We have 13 zinc-doped crystals that contain sulfur and want the one whose change in volume per atom is -2.13 %, within 0.10 %. Each candidate gets its own r2SCAN calculation in the unnamed plane-wave code, one after another. Here is the distance to the site's neighbours for each candidate, taken from earlier calculations:

| candidate | crystal structure | defect | mean distance to neighbours (Å) |
|---|---|---|---|
| AlAgHg2S4 | I-42m | Zn-doped, cell of 40 atoms | 2.39 |
| BaBBiS4 | P-1 | Zn-doped, cell of 42 atoms | 2.20 |
| AlAg2BS4 | I-4 | Zn-doped, cell of 40 atoms | 2.29 |
| Cd3Hg2SeS4 | I-4m2 | Zn-doped, cell of 30 atoms | 2.36 |
| InAgS2 | Fdd2 | Zn-doped, −1% biaxial strain in the (110) plane, cell of 32 atoms | 2.37 |
| Cu2SiS3 | Cmc2_1 | Zn-doped, cell of 36 atoms | 2.34 |
| Hg3TeS2 | P3m1 | Zn-doped, cell of 24 atoms | 2.48 |
| SnS | Pnma | Zn-doped, cell of 32 atoms | 2.27 |
| CuInS2 | P-4m2 | Zn-doped, cell of 32 atoms | 2.35 |
| Cu2GeS3 | Imm2 | Zn-doped, cell of 30 atoms | 2.34 |
| AlAgS2 | P3m1 | Zn-doped, cell of 36 atoms | 2.43 |
| BaYCuS3 | Cmcm | Zn-doped, cell of 36 atoms | 2.34 |
| CuBS2 | I-42d | Zn-doped, cell of 40 atoms | 2.31 |

So, going by earlier results for zinc-doped crystals that contain sulfur, a larger distance to the site's neighbours mostly means a smaller change in volume per atom, and that is how the candidate is chosen.

The first candidate is Zn-doped AlAgHg2S4, with a change in volume per atom of 0.04 %. The result is too high, so a crystal with a larger distance to the site's neighbours comes next: Zn-doped Hg3TeS2, with a distance to the site's neighbours of 2.48 Å. It gives -2.12 %. So the search stops here, since this crystal is the one we were after, found after two runs.